Which pressure gives MgAu (CsCl type) a mean nearest-neighbour distance of 2.8220 Å, within 0.0050 Å? Runs with AM05 in SIESTA 5.4.2 are used to find it. Runs are available only at 0, 5, 10 and 15 GPa.

The search starts at 10 GPa. The result is 2.7432 Å. The last result was too low. The next setting was chosen on the side indicated by a known effect. That effect is that pressure usually brings the atoms closer together. With 5 GPa, the value is 2.7781 Å. The last two runs, joined by a straight line, point to about -1.3 GPa. The next run is at 0 GPa, the nearest setting. It gives 2.8207 Å. The target of 2.8220 Å is reached within the tolerance. The search ends here after three runs.